**Ge2TeSe (P4/mmm): density against pressure**

The task is to find the pressure for which the density of Ge2TeSe (P4/mmm) equals 6.24 g/cm³, allowing 0.01 g/cm³. Runs are done with PBEsol in GPAW 26.7.0. Possible settings for the runs: 0, 0.5, 1, 1.5 and 2 GPa only.

Began at 0 GPa and got 6.19 g/cm³.

As the value is too low and pressure raises the density, the search moves to 1 GPa. This gives 6.29 g/cm³.

From a linear estimate the target lies at about 0.50 GPa. The run at 0.5 GPa, as near as is available, gives 6.24 g/cm³.

The run at 0.5 GPa, with 6.24 g/cm³, is close enough to 6.24 g/cm³. Total: three runs.